Calculations with SevenNet-l3i5 in SevenNet determine the pressure at which the density of BaZrPb2Se7 (Imma) comes to 5.88 g/cm³, within 0.03 g/cm³. Runs are available only at 0, 1.5, 3 and 4.5 GPa.

The search starts at 0 GPa, which gives 5.64 g/cm³. So far the value was too low. The next setting, 1.5 GPa, lies on the side indicated by the fact that pressure raises the density. Its result was 5.89 g/cm³. The value is close enough to the target, so no further run is needed. The search took two runs. Interpolation between the results gives about 1.44 GPa for exactly 5.88 g/cm³.